### Search over pressure for a set lattice parameter c of InAgO2 (R-3m)

The question is which pressure brings the lattice parameter c of InAgO2 (R-3m) to 18.62 Å, within 0.01 Å. Calculations with PBEsol in GPAW answer it. The set of possible settings is limited to 0, 4, 8 and 16 GPa.

Starting at 4 GPa yields 18.75 Å.

So far the result is too high. Since pressure usually shortens the lattice parameters, the next setting is 16 GPa. It gave 18.62 Å. This is close enough to 18.62 Å. The search is complete.